# Adjusting the strain along [100] under uniaxial stress to set the transverse strain of ZrS3 (P2_1/m)

For ZrS3 (P2_1/m), the goal is a transverse strain of 0.151 % within 0.040 %, and rVV10 calculations in Quantum ESPRESSO 7.5 are used to find the strain along [100] under uniaxial stress that achieves it. Only the settings -2, -1, +1 and +2 % were available for the calculations, and any answer must be drawn from them.

Starting at -2 %, the calculation returns 0.361 %. The value so far was too high. Because a crystal that is stretched in one direction usually shrinks across it, the next run used +1 %, which gave -0.176 %. Following a linear estimate of about -0.8 % from the last two runs, we take the closest available setting, -1 %, which gives 0.179 %. This lies within the tolerance, so the search ends here.